**Screening films with (11-20) faces by maximum atomic spin moment**

Among 8 films with (11-20) faces, the task is to find one with a maximum atomic spin moment of 1.7 μB, within 0.1 μB. Candidates were run with PBEsol in GPAW, one by one.

For reference, here is the density of states near the Fermi level of every candidate, taken from previous calculations.

| candidate | crystal structure | film | DOS within 0.2 eV of the Fermi level (states/eV per atom) |
|---|---|---|---|
| NbMnAs2(11-20) | P-3m1 | 6.8 Å | 0.86 |
| NiPd(11-20) | R-3m | 6.6 Å | 1.60 |
| Cr3Mo2B10(11-20) | – | 7 Å, Mo at the surface | 0.68 |
| MnAsO3(11-20) | R3m | 10.9 Å | 0.17 |
| AlCo(11-20) | WC type | 6.8 Å | 0.94 |
| Ta2MnB6(11-20) | – | 9 Å, Mn at the surface | 0.27 |
| MgFeO2(11-20) | R-3m | 8.9 Å | 0.20 |
| Mn2Al3B10(11-20) | – | 8 Å, Mn at the surface | 0.33 |

For films with (11-20) faces, previous calculations suggest a simple rule: where the density of states near the Fermi level is higher, the maximum atomic spin moment is mostly smaller. The next candidate is picked accordingly. A first calculation for Cr3Mo2B10(11-20) yields a maximum atomic spin moment of 0.4 μB. The value falls short, which points to a crystal with a lower density of states near the Fermi level. Next is MnAsO3(11-20) (0.17 states/eV per atom), giving 3.7 μB. Drawing a straight line through the two most recent results gives a density of states near the Fermi level of roughly 0.48 states/eV per atom. Among those left, Mn2Al3B10(11-20) (0.33 states/eV per atom) is nearest, and its result is 2.2 μB. Result: none. Judging by the results so far and the search rule, the density of states near the Fermi level of the wanted crystal should be between 0.33 states/eV per atom and 0.68 states/eV per atom. No candidate left to try has a density of states near the Fermi level in that range. The best result, 2.2 μB, belongs to Mn2Al3B10(11-20).